## SnPbSeS (Pm): adjusting strain along [010] under uniaxial stress to obtain a required band gap

This brief records a search for the strain along [010] under uniaxial stress that brings the band gap of SnPbSeS (Pm) to 0.62 eV, to within 0.01 eV, using G0W0@PBEsol as implemented in VASP 6.6.1. The geometries were not optimised in these runs but taken from relaxations performed with rev-vdW-DF2. The admissible settings are limited to -2.25, -1.5, -0.75 and 0 %.

At 0 %, the initial calculation yields 0.78 eV.
An extreme setting was used for the first run, and the resulting value exceeded the target. The remaining settings all lie on one side of it. Of these, -0.75 % came next and gave 0.77 eV.
Because the previous step fell short, the search proceeds further, to -2.25 %. The value obtained is 0.62 eV.
With this result inside the tolerance, the search stops.

Table of all runs, listed in the order of execution:

| strain (%) | band gap (eV) |
|---|---|
| 0 | 0.78 |
| -0.75 | 0.77 |
| -2.25 | 0.62 |